**Required pressure for a given mean nearest-neighbour distance of AlGaInN3 (P3m1)**

I need the pressure at which AlGaInN3 (P3m1) has a mean nearest-neighbour distance of 1.959 Å, with a tolerance of 0.001 Å. To find it I ran PBE calculations in Quantum ESPRESSO 7.5 at several settings. For this check, calculations are possible at 0, 1.5, 3 and 6 GPa only, and I cannot add intermediate settings.

A first calculation at 0 GPa yields 1.965 Å.

It is known that pressure usually brings the atoms closer together. The value I have is too high, so I stepped to 1.5 GPa on the appropriate side and obtained 1.960 Å. With 1.960 Å at 1.5 GPa, the target of 1.959 Å is met.